Finding the right biaxial strain in the (110) plane for a chosen mean nearest-neighbour distance in Al5In2As7 (I-4m2)

We look for the biaxial strain in the (110) plane that gives Al5In2As7 (I-4m2) a mean nearest-neighbour distance of 2.464 Å, within 0.002 Å. Each run is a PBEsol calculation in VASP 6.6.1. Runs were possible at a fixed set of settings only. These were -3, -1.5, 0, +1.5 and +3 %.

A first calculation at 0 % gives 2.489 Å.

It is known that stretching a crystal usually moves its atoms apart. With the value too high, the search turns to -3 %. The result there is 2.465 Å. That meets the target of 2.464 Å, so the search is over.